## Cr3Te4 (C2/m): finding the biaxial strain in the (010) plane that gives a chosen mean nearest-neighbour distance

For Cr3Te4 (C2/m) I wanted the biaxial strain in the (010) plane at which the mean nearest-neighbour distance reaches 2.756 Å, within 0.002 Å. I searched for it with PET-OMat-S calculations in UPET 0.3.1. The settings are limited to -3, -2, -1 and 0 %, so any run has to use one of them.

The search began at −1 %, with a result of 2.745 Å.

The current value is too low. Stretching a crystal usually moves its atoms apart, so I chose 0 % as the next setting. It gave 2.756 Å.

Since this lies within the tolerance, no further runs were needed. The search took two runs in total.